For SnC (zinc blende), the share of Sn replaced by Si is to be found at which the lattice parameter a equals 5.0289 Å within 0.0300 Å. To this end, a series of calculations is performed in SIESTA with PBEsol+D3(BJ). Runs were possible at 0, 25, 50, 75 and 100 % only, and the discussion below is confined to these settings.

At 25 %, the initial calculation yields a value of 4.8578 Å. Because the value is too low and one run does not show which way to move, a second setting, 75 %, is tried. The result there is 4.5166 Å. The value moved away from the target, so the next calculation is made on the opposite side, at 0 %. It gives 5.0407 Å. This is sufficiently close to the target value of 5.0289 Å, and the search ends here. By interpolation between the results, the setting for exactly 5.0289 Å is estimated at about 1.6 %.